Calculations with PET-OMat-S in UPET 0.3.1 were used to find the share of Zn replaced by Cd at which Zn3WN4 (Pmn2_1) has a Young's modulus of 146.8 GPa, within 2.0 GPa. The settings at which runs are possible are limited to 16.7, 66.7, 83.3 and 100 %.

At 100 %, the first run gave 99.3 GPa. Since the first run already used an extreme setting and its value came out too low, the search could only continue in one direction. The next run was made at 66.7 %, which gave 113.9 GPa. The last step went the right way but not far enough, so 16.7 %, further on, was run next. It gave 145.6 GPa. The tolerance is met by this value, so the search was concluded.

A complete list of the runs is given below, in chronological order.

| share replaced (%) | Young's modulus (GPa) |
|---|---|
| 100 | 99.3 |
| 66.7 | 113.9 |
| 16.7 | 145.6 |